Which of 10 crystals of space group P3m1 that contain palladium has a Fermi velocity of 2.236 ×10⁵ m/s, within 0.200 ×10⁵ m/s? We calculate the Fermi velocity for one candidate at a time, with LDA in FLEUR. The atomic positions and cells had been relaxed with PBEsol before these runs.

For each candidate we already know the mean atomic mass:

| candidate | mean atomic mass (u) |
|---|---|
| NiAuPdSn | 120 |
| CoNiPd | 75 |
| InAgAuPd | 132 |
| CoNiPd2 | 83 |
| InAuPdGe | 123 |
| InAuPdSb | 135 |
| MnFePd | 72 |
| InCuAuPd | 120 |
| InAuPdSn | 134 |
| NiAuPd2 | 117 |

Earlier results hold a useful hint for crystals of space group P3m1 that contain palladium. Those with a higher mean atomic mass tend to have a higher Fermi velocity. So the mean atomic mass guides the search.

The first candidate is InAuPdSn. Its Fermi velocity comes out as 8.162 ×10⁵ m/s. This is too high. So we pick a crystal with a lower mean atomic mass: CoNiPd2, with 83 u. It gives 2.786 ×10⁵ m/s. The straight line through the last two results reaches the target at a mean atomic mass of about 78 u, and CoNiPd (75 u) is closest among those left. It gives 3.024 ×10⁵ m/s. This goes against our guide. The result for CoNiPd is further from the target. Clearly the mean atomic mass does not decide everything. The search goes on. Since the value is above the target, a candidate with a lower mean atomic mass is chosen: MnFePd, at 72 u. Its result is 2.239 ×10⁵ m/s. This is the crystal we want. It took four runs to find it.